Finding the biaxial strain in the (100) plane that gives Mg2SiSnAs4 (I-4) a chosen minimum direct gap

We want the minimum direct gap of Mg2SiSnAs4 (I-4) to come to 1.55 eV, within 0.01 eV, and ask which biaxial strain in the (100) plane achieves this. The answer comes from r2SCAN calculations in VASP. The choice is restricted to -2, -1, 0, +1 and +2 %, since these are the only settings at which a run can be made.

We begin at -2 % and obtain 1.62 eV. Starting at an end of the range gave a value that was too high. That leaves a single direction to search in, and the next choice is 0 %. It yields 1.55 eV. That is close enough to the target of 1.55 eV, so we stop.